Problem: 11 crystals that contain silicon are candidates for a density of 7.309 g/cm³, within 0.400 g/cm³. We calculate them one by one with PBE in VASP.

Known beforehand is the mean atomic mass of every candidate:

```
candidate,structure,mean atomic mass (u)
PtIrSi2,Pmm2,110.9
Si9Sn7,P3m1,67.7
SiC,P6_3mc,20.0
Sc3CuAu2Si3,Amm2,75.2
Ti2Si2SN4O,Cm,25.6
Si8GeSnC10,C222,26.8
ZrTiSi2O8,Pmm2,26.9
Si3Ge4Sn,R3m,61.7
Ta2Si,I4/mcm,130.0
Ni2RuMo3Si3,P3m1,65.6
FeSi2,P4/mmm,37.3
```

Use the trend found earlier for crystals that contain silicon: a higher mean atomic mass mostly means a higher density.

1. The search begins with SiC, giving 3.172 g/cm³.
2. To bring the value up, we choose a higher mean atomic mass. Si3Ge4Sn has 61.7 u and gives 4.307 g/cm³.
3. Since the value is too low, Sc3CuAu2Si3 follows, its mean atomic mass being higher at 75.2 u. It yields 7.364 g/cm³.

Its value matches 7.309 g/cm³ within the tolerance, so this is the crystal looked for.